We seek the biaxial strain in the (001) plane for which the effective hole mass of Mg3Cd2O5 (Immm) equals 1.58 mₑ within 0.01 mₑ. The calculations are done with PBEsol using VASP 6.6.1. Only the settings 0, +1, +2 and +3 % were available for the runs.

A first calculation at 0 % returns 1.54 mₑ. Since the first setting lies at one end of the range, a result that is too low leaves only one side open. The search moves to +2 %. This run gives 1.64 mₑ. Fitting a straight line to the last two runs points to about +0.8 %. We take +1 % as the nearest option. The result is 1.58 mₑ. The result is within the tolerance. No further runs are needed.